### Finding the biaxial strain in the (001) plane that gives Zr2FeBiTe2 (P-4m2) a chosen in-plane stress

For Zr2FeBiTe2 (P-4m2), the task is to find the biaxial strain in the (001) plane at which the in-plane stress equals 2.062 GPa to within 0.500 GPa. The runs below are PBEsol calculations done in VASP 6.6.1. You may choose only among -3, -1.5, +1.5 and +3 %, since no other settings can be run.

A first calculation at −1.5 % yields −2.476 GPa.

We know that more stretching needs more tensile stress. With the current value too low, this points to +3 % as the next setting, which gives 4.045 GPa.

If we draw a straight line through the last two results, it meets the target at roughly +1.6 %. We use the closest setting, +1.5 %, and obtain 2.127 GPa.

This meets the tolerance, and the search finishes.